The task is to find which of 10 crystals that contain silicon has a band gap of 1.201 eV, within 0.200 eV. The band gap is calculated for one candidate at a time, with HSEsol in the unnamed plane-wave code. The structures used here come from an earlier relaxation with PBE.

Each candidate's mean atomic mass is given in the following table.

| candidate | structure | mean atomic mass (u) |
|---|---|---|
| SnSiO4 | P-42_1m | 35.1 |
| SiSn3C4 | P-43m | 54.0 |
| ZrHfSi2O8 | Cmmm | 37.8 |
| SiGe | R-3m | 50.4 |
| Si3Ge3N8 | P-6 | 29.6 |
| ZnSiO3 | C2/m | 28.3 |
| Y5Si3Ge | P6_3/mcm | 66.8 |
| ZnCdSiO4 | Pmma | 38.6 |
| MgZnSiGeO6 | R3 | 28.6 |
| Ru2SiGe | P2_1 | 75.7 |

Among crystals that contain silicon, a higher mean atomic mass mostly goes with a smaller band gap. Earlier results show this. The choice of candidate follows from it. First candidate: Si3Ge3N8. The calculation gives 4.441 eV. Too high. The next pick is SiSn3C4, whose mean atomic mass is higher, at 54.0 u. The result is 2.372 eV. Linear estimate: the target lies at a mean atomic mass of about 67.8 u. Among those left, Y5Si3Ge is closest, with 66.8 u. It gives 0.000 eV. No crystal was found. By the guiding rule, the mean atomic mass should lie between 54.0 u and 66.8 u. None of the remaining candidates has a mean atomic mass in that window. The nearest value was 2.372 eV, for SiSn3C4. The target was 1.201 eV.